The aim is to find the share of Ga replaced by Al at which the lattice parameter b of Ga4AsP3 (Cm) reaches 3.8990 Å, to within 0.0010 Å. This is answered with PBEsol calculations in the unnamed code. Only the settings 0, 25, 50, 75 and 100 % are available for these runs.

At 100 %, the starting point, the result is 3.9042 Å.

Next is 75 %, which gives 3.8990 Å. It was chosen because the first run, at an extreme of the range, gave a value above the target, so only one side of the range was left to search.

The target is reached to within tolerance, and the search ends.